## A wanted density for BaTi2PbO6 (P4/mmm), reached by changing the biaxial strain in the (110) plane

The density of BaTi2PbO6 (P4/mmm) should reach 7.01 g/cm³ within 0.02 g/cm³. The biaxial strain in the (110) plane is varied to find the point. Method: PBE, program: Quantum ESPRESSO. The choice is limited to -1, 0, +1 and +2 %. Runs at other settings are not possible.

The first run is at 0 %. It gives 6.97 g/cm³. Current value: too low. Since stretching a crystal usually lowers its density, the search moves toward −1 %. The run at −1 % gives 7.07 g/cm³. −1 % and 0 % are adjacent settings. Their results bracket the target of 7.01 g/cm³. Neither lies within the tolerance. The nearer one is 0 %, giving 6.97 g/cm³. The target would be reached at about −0.4 % on a straight line between them.